Here the target is a minimum direct gap of 0.79 eV, within 0.04 eV. There are 8 crystals that contain molybdenum to choose from. We work through them one at a time with PBEsol in GPAW. Before these calculations, each crystal structure had been relaxed with PBE.

The mean atomic mass of each candidate is known in advance. Here it is.

| candidate | structure | mean atomic mass (u) |
|---|---|---|
| CaMoO4 | I4_1/a | 33.3 |
| MoSnH2O6 | R-3 | 31.3 |
| MoTe2O9 | Cmmm | 41.3 |
| HfMoO5 | Pm | 50.6 |
| InAgMo2O8 | I-4 | 45.2 |
| W2MoO9 | Cmmm | 50.6 |
| MoPbH2O6 | R-3 | 40.1 |
| W3MoO12 | R-3 | 52.5 |

Earlier work on crystals that contain molybdenum helps here. In those crystals, the minimum direct gap mostly falls as the mean atomic mass rises. So we pick candidates accordingly. First up is MoSnH2O6, with a result of 1.85 eV. The result is above the target. We move to MoTe2O9, with a higher mean atomic mass of 41.3 u. Its result is 1.27 eV. This is above the target. Next comes InAgMo2O8, whose mean atomic mass is higher: 45.2 u. It gives 0.80 eV. This is the crystal we were looking for.